The question addressed here is the thickness of a film with (110) faces needed for the electron affinity of Mg3ZnO4 (P4/mmm) to reach 2.357 eV within 0.006 eV. It is answered by PBE+D3(BJ) calculations run in SIESTA 5.4.2. All calculations start from structures relaxed beforehand with PBE. Calculations are available only at 4.3, 6.4, 8.5 and 10.7 Å.

A first calculation at 8.5 Å yields 2.258 eV. The result lies below the target. To find out which way to move, a second run is made at 4.3 Å, giving 2.358 eV. This meets the target 2.357 eV within the tolerance, and no further run is needed.